This section determines the biaxial strain in the (001) plane required for Al2GaN3 (Cmc2_1) to reach a minimum direct gap of 3.377 eV within 0.006 eV. All runs were performed in the unnamed plane-wave code at the PBEsol level. Calculations are available only at -2.4, -1.6, -0.8 and 0 %.

Starting at 0 % gave 3.285 eV.

A value that was too low was obtained with the first run, which used an extreme setting. Settings on one side only are left to be tried. −1.6 % was run next and yielded 3.375 eV. This lies within the tolerance, and the search was completed.